### Searching crystals with the rock-salt structure for a given minimum direct gap

Which of these 13 crystals with the rock-salt structure has a minimum direct gap of 4.69 eV, within 0.20 eV? We find out by calculating minimum direct gap for one candidate after another with LDA in GPAW 26.7.0. The geometries come from an earlier relaxation with r2SCAN.

For guidance, this is the known mean atomic mass of each candidate:

| candidate | mean atomic mass (u) |
|---|---|
| LiI | 67 |
| KCl | 37 |
| PbTe | 167 |
| RbBr | 83 |
| MgTe | 76 |
| LiCl | 21 |
| MgSe | 52 |
| PbSe | 143 |
| AgCl | 72 |
| MgS | 28 |
| BaO | 77 |
| PbS | 120 |
| AlN | 20 |

In crystals with the rock-salt structure, the trend from earlier results is that the minimum direct gap is mostly smaller where the mean atomic mass is higher. We'll let that guide the choice.

We begin with PbS and get a minimum direct gap of 0.26 eV.

Too low. Next is AlN, whose mean atomic mass is lower at 20 u, and it gives 5.86 eV.

A linear estimate from the last two runs points to a mean atomic mass of around 41 u. So next is KCl, at 37 u, and the result is 4.62 eV.

KCl comes out at 4.62 eV, within range of 4.69 eV. We're done after three runs.